Among 9 crystals that contain germanium we look for a crystal whose minimum direct gap is 0.56 eV to within 0.10 eV. Each candidate is calculated separately with r2SCAN, using VASP. All calculations used structures previously relaxed with PBEsol.

The following table gives the known mean atomic mass of every candidate.

| candidate | structure | mean atomic mass (u) |
|---|---|---|
| Si3Ge | Fmm2 | 39.22 |
| ZrGeO3 | Pnma | 42.37 |
| Ge3PbSe4 | Cm | 92.62 |
| SiGe | C2/c | 50.36 |
| Hf2GeN4 | P2_1/m | 69.38 |
| Sc2GeTe2Se2 | I-4m2 | 82.24 |
| Si5GeN8 | F-43m | 23.22 |
| Ge2SiN4 | P2_1/m | 32.77 |
| Ba3Ge2 | P4_32_12 | 111.45 |

For crystals that contain germanium, earlier results suggest that a higher mean atomic mass usually comes with a smaller minimum direct gap, so the choice follows that trend. We start with Si5GeN8, which gives 4.14 eV. A candidate with a higher mean atomic mass should bring the value down. The next one is Ge3PbSe4, whose mean atomic mass is 92.62 u, and it gives 0.39 eV. The last two points, taken on a straight line, give about 89.47 u as the mean atomic mass for the target. The nearest remaining crystal is Sc2GeTe2Se2, at 82.24 u, and it yields 0.51 eV. This crystal is the one sought, and the search ends.